### Searching films with (110) faces that contain oxygen for a crystal with a wanted ionisation energy

Using VASP 6.6.1 with HSE06, we calculate the ionisation energy of 12 films with (110) faces that contain oxygen, one at a time, until one reaches 6.586 eV within 0.100 eV. We used structures previously relaxed at the PBE level.

The table below lists the band gap for every candidate, taken from earlier calculations.

```
candidate,crystal structure,film,band gap (eV)
SiGeO4(110),C222_1,5.1 Å,5.944
TiO2(110),I4_1/amd,6.7 Å,3.607
GeSnO4(110),I4_1md,4.7 Å,3.514
HfSiO4(110),F-43m,8.8 Å,1.781
ZrO2(110),I4_1/amd,7.1 Å,4.789
TiSnO4(110),I4_1md,9.5 Å,3.864
Mg5Zn2O7(110),–,"10 Å, Zn at the surface",2.649
BiVO4(110),I4_1/amd,7.8 Å,3.459
Na2HgO2(110),–,"7 Å, Hg at the surface",3.394
SiCO4(110),C222_1,9.0 Å,6.673
CdO(110),zinc blende,14.6 Å,1.352
MgZn2O3(110),Cmc2_1,9.7 Å,3.471
```

Earlier results for films with (110) faces that contain oxygen show that those with a larger band gap mostly have a higher ionisation energy, which guides our choice among them.

We start with TiSnO4(110), which gives 8.927 eV.

To bring the value down, the search moves to a smaller band gap and takes HfSiO4(110) (1.781 eV), which gives 6.739 eV.

A linear estimate from the last two points suggests a band gap near 1.635 eV. Of those left, CdO(110), at 1.352 eV, comes closest and yields 6.546 eV.

The search ends here, since this crystal is the one that matches 6.586 eV.